At which pressure does the lattice parameter c of NiSb (NiAs type) equal 5.078 Å, within 0.010 Å? Calculations with PET-OMat-S in UPET settle it. Only 0, 5, 10, 15 and 20 GPa can be used. Other settings are not available for runs.

A first calculation at 0 GPa gives 5.157 Å. The value so far is too high. It is known that pressure usually shortens the lattice parameters. The next setting is therefore 10 GPa. It gives 5.018 Å. A straight line through the last two runs reaches the target at about 5.7 GPa. The nearest available setting is 5 GPa. It gives 5.083 Å. The result meets the target of 5.078 Å within the tolerance. The search stops after three runs.

The runs above are summarized in the table below. They are listed in the sequence in which they were run.

| pressure (GPa) | c (Å) |
|---|---|
| 0 | 5.157 |
| 10 | 5.018 |
| 5 | 5.083 |